## Searching crystals with the rock-salt structure for a chosen maximum zone-centre phonon frequency without LO shift

This search goes through 13 crystals with the rock-salt structure to find one with a maximum zone-centre phonon frequency without LO shift of 512.8 cm⁻¹, within 20.0 cm⁻¹. Candidates are calculated one by one with LDA, using VASP. The following table gives the bulk modulus of the candidates, taken from earlier calculations.

```
candidate  bulk modulus (GPa)
MgS                      83.9
LaTe                     66.3
ScSe                     99.0
BaS                      51.0
NbC                     334.1
TiGe                    128.5
MgO                     175.3
ZrC                     247.0
BaSe                     44.3
ZrN                     284.1
KF                       44.5
VC                      346.2
SrSe                     50.1
```

For crystals with the rock-salt structure, earlier results give a useful rule: when the bulk modulus is higher, the maximum zone-centre phonon frequency without LO shift is mostly higher too. The choice below follows this rule.

We start with MgS, which gives 254.1 cm⁻¹. To raise the result, we choose a higher bulk modulus. The candidate ZrC (247.0 GPa) gives 449.0 cm⁻¹. From the last two results, a straight line points to a bulk modulus near 300.4 GPa. ZrN is nearest among those left, with 284.1 GPa, and gives 512.4 cm⁻¹. The result lies within the tolerance around the target, which makes this crystal the answer to the search.